For 14 crystals of space group P-3m1, the net spin moment per atom is calculated successively with r2SCAN in VASP until one is found with a value of 0.50 μB, within 0.08 μB. Prior to these calculations, the structures were relaxed with PBEsol. The table below lists the density of states near the Fermi level of every candidate, taken from earlier calculations.

```
candidate	DOS within 0.2 eV of the Fermi level (states/eV per atom)
Fe3Co2Ni	1.132
Al2Co	0.445
Hf2VO6	0.301
MnCoPd	0.845
NbMnAs2	0.734
MnMoP2	0.455
Fe5Pt	0.630
YScMn2O6	0.055
Co2Cu	0.528
Fe3Co2Pd	0.956
Ba2TiMnSe6	0.273
Fe3Co2Pt	0.831
Ba2TiMoS6	0.372
VMnP2	0.500
```

The choice of candidates rests on earlier findings for crystals of space group P-3m1, according to which their densities of states near the Fermi level and net spin moments per atom mostly increase together.

The search begins with Ba2TiMnSe6, for which the calculation gives 0.29 μB. As the result is too low, Ba2TiMoS6 is chosen next, its density of states near the Fermi level of 0.372 states/eV per atom being higher. It produces 0.08 μB. Against the expectation from the rule of thumb, Ba2TiMoS6 gives a value further from the target. The density of states near the Fermi level is therefore not the sole factor, and the search proceeds. As the result is too low, VMnP2 is chosen next, its density of states near the Fermi level of 0.500 states/eV per atom being higher. It produces 0.43 μB. With this value the search is complete, as this crystal meets the requirement.